### Which of the crystals that contain aluminium has the wanted minimum direct gap

Among 9 crystals that contain aluminium, we look for a minimum direct gap of 1.65 eV, within 0.04 eV. Calculations with PBE+D3(BJ) in GPAW 26.7.0 handle one candidate at a time. Before these calculations, the structures had already been relaxed with PBE.

The following table lists the known mean atomic mass of each candidate:

```
candidate           mean atomic mass (u)
Al2GaN3 (Immm)                     27.62
AlAgSe2 (I-42d)                    73.20
Al2GaIn3N6 (Cm)                    46.02
Al2Ga4As3P3 (Cm)                   54.21
AlB5P6 (Cm)                        22.24
AlGa3Cu4O8 (P-3m1)                 38.65
Al4SbAsP2 (Cm)                     45.82
Al7As4P3 (C2)                      41.53
Al3SbAsP (P3m1)                    51.43
```

Earlier results for crystals that contain aluminium show a pattern. Those with a higher mean atomic mass mostly have a smaller minimum direct gap. That helps steer the search.

We start with Al2GaIn3N6. The calculation gives 0.82 eV. The result falls short. We turn to a crystal with a lower mean atomic mass: Al2GaN3, at 27.62 u. Its result is 2.69 eV. Following a straight line through the last two points leads to a mean atomic mass of about 37.85 u. Among the remaining crystals, AlGa3Cu4O8 is closest, at 38.65 u. It yields 1.64 eV. It lies within the tolerance, so this is the crystal that was sought. The search took three runs.